**Finding the biaxial strain in the (0001) plane at which Na2HCl (R-3m) reaches a target volume per atom**

To find the biaxial strain in the (0001) plane that gives Na2HCl (R-3m) a volume per atom of 18.34 Å³ (within 0.03 Å³), I ran a series of r2SCAN calculations in GPAW 26.7.0. Only the following settings can be run: -2.4, -1.6, -0.8 and 0 %.

I started at -2.4 %, which gives 17.69 Å³.

Here it helps to recall that stretching a crystal usually gives it more volume. The value is currently too low, so the next run uses -0.8 % and gives 18.11 Å³.

The linear estimate from the last two runs is about +0.08 %. The nearest setting I can use is 0 %, and it gives 18.33 Å³.

That falls within the tolerance around the target, which ends the search.

Here are all the runs described above, in the order they were made:

| strain (%) | volume per atom (Å³) |
|---|---|
| -2.4 | 17.69 |
| -0.8 | 18.11 |
| 0 | 18.33 |